For ZrS2 (CdI2 type), the mean nearest-neighbour distance is to be brought to 2.6248 Å, within 0.0060 Å, by choosing the share of S replaced by Se. Calculations with r2SCAN+D3(BJ) in VASP 6.6.1 at different settings settle the question. Calculations are available only at 0, 25, 50, 75 and 100 %, so the answer has to be chosen from among these settings.

Starting at 25 %, the result is 2.5783 Å. That lies below the target. To learn which way to move, we add a run at 50 %, which gives 2.5962 Å. The linear estimate from the last two runs is about 90 %, so the next run is at the nearest available setting, 100 %. It gives 2.6889 Å. A linear estimate based on the last two runs gives about 65 %. The nearest possible setting, 75 %, yields 2.6238 Å. This meets the target of 2.6248 Å within the tolerance, which ends the search.